At which biaxial strain in the (001) plane does the volume per atom of GaInP2 (P-4m2) equal 23.92 Å³, within 0.05 Å³? PET-OMat-S calculations in UPET are used to answer this. Runs are available at -1.5, 0, +1.5 and +3 % and at no intermediate or further settings.

The first run, at -1.5 %, gives 23.18 Å³.

It is known that stretching a crystal usually gives it more volume. With the current value too low, this points to 0 % as the next setting. The run gave 23.56 Å³.

Drawing a straight line through the last two points puts the target near +1.4 %. The run at +1.5 %, the nearest available setting, gives 23.92 Å³.

The result is within the tolerance, which ends the search. In total, three runs were needed.

The runs described above are listed in the following table in order of execution.

<table>
<tr><th>strain (%)</th><th>volume per atom (Å³)</th></tr>
<tr><td>-1.5</td><td>23.18</td></tr>
<tr><td>0</td><td>23.56</td></tr>
<tr><td>1.5</td><td>23.92</td></tr>
</table>